Which of 14 crystals of space group P-6m2 reaches a maximum zone-centre phonon frequency without LO shift of 461.2 cm⁻¹, within 40.0 cm⁻¹? Each candidate is calculated in turn with optB88-vdW in SIESTA.

The volume per atom of each candidate, known from earlier calculations, is listed below.

| candidate | volume per atom (Å³) |
|---|---|
| BN | 8.8 |
| WMoTe4 | 26.9 |
| TaNbP2 | 16.2 |
| TaCrS4 | 18.2 |
| WSeO | 15.9 |
| TaNbC2 | 11.7 |
| TaWN2 | 10.7 |
| TaNbN2 | 11.0 |
| TaMoS4 | 19.1 |
| MoTeSe | 24.2 |
| WMoO4 | 11.5 |
| GaInS2 | 24.6 |
| InBN2 | 12.4 |
| B2PN | 12.6 |

In crystals of space group P-6m2, as earlier results show, the maximum zone-centre phonon frequency without LO shift mostly falls as the volume per atom rises, being lower where the volume per atom is larger, and the choice follows this.

The calculation for MoTeSe, taken first, yields 318.6 cm⁻¹. The result is too low, which points to a smaller volume per atom. The next candidate is therefore TaMoS4, with a volume per atom of 19.1 Å³, and it gives 433.8 cm⁻¹. This crystal matches the target, and the search ends here.